# GaCuSe2 (I-42d): the pressure required for a prescribed maximum zone-centre phonon frequency without LO shift

Calculations at the SevenNet-l3i5 level in SevenNet were used to locate the pressure at which GaCuSe2 (I-42d) attains a maximum zone-centre phonon frequency without LO shift of 253.0 cm⁻¹, to within 2.0 cm⁻¹. Runs can be carried out only at 0, 2, 4 and 6 GPa, with no intermediate settings.

The search starts at 0 GPa with a result of 231.8 cm⁻¹.
With the first run placed at one end of the range of settings and its result too low, all remaining candidates lie on a single side. Among them, 4 GPa comes next, and it gives 254.3 cm⁻¹.
Since this is within the tolerance, the search is complete after two runs.
Interpolated between the runs, the setting giving precisely 253.0 cm⁻¹ lies at about 3.77 GPa.